# Screening crystals that contain oxygen for a target band gap

The aim is to find, among 9 crystals that contain oxygen, a crystal whose band gap is 0.832 eV to within 0.060 eV. Candidates are calculated one after another using PBE+D3(BJ) in CP2K. The geometries were not optimised in these runs but taken from relaxations performed with PBEsol. Known values of mean atomic mass for the candidates are listed in the following table.

| candidate | structure | mean atomic mass (u) |
|---|---|---|
| SnSiO4 | Cmmm | 35 |
| K6CuAuO2 | P-6m2 | 53 |
| LiCu7O4 | C2/m | 43 |
| La2ZnO4 | I4/mmm | 58 |
| ZnO | zinc blende | 41 |
| AlGa3O6 | Cm | 33 |
| AlInO3 | Cm | 38 |
| KAuO2 | Cmcm | 67 |
| GaBTeO2 | Cc | 48 |

In earlier results for crystals that contain oxygen, the mean atomic mass and the band gap mostly move in opposite directions, so that a higher mean atomic mass tends to accompany a smaller band gap. This informs the choice of candidate.

The first candidate is GaBTeO2, with a band gap of 1.040 eV. The result is too high, so a crystal with a higher mean atomic mass is taken next: La2ZnO4, with a mean atomic mass of 58 u. It gives 0.404 eV. A linear estimate places the target at a mean atomic mass of about 51 u. The closest remaining choice, K6CuAuO2 with 53 u, returns 0.849 eV. This is the crystal that was sought, and the search ends here.